The aim is to find the share of Mo replaced by Ta at which the longitudinal speed of sound of Mo (bcc) equals 4.561 km/s to within 0.100 km/s. Calculations were performed with PET-MAD-S 1.6 in UPET 0.3.1. Within this data set, the setting takes the values 0, 25, 50, 75 and 100 % only.

The search starts at 100 %, with a result of 3.331 km/s. An end setting was used first and its value is too low. Only one side is left to search, and 75 % comes next, with 3.926 km/s. Drawing a straight line through the last two points places the target at about 48 %. The run at 50 %, the nearest available setting, gives 4.560 km/s. This is within the tolerance, and the search ends after three runs.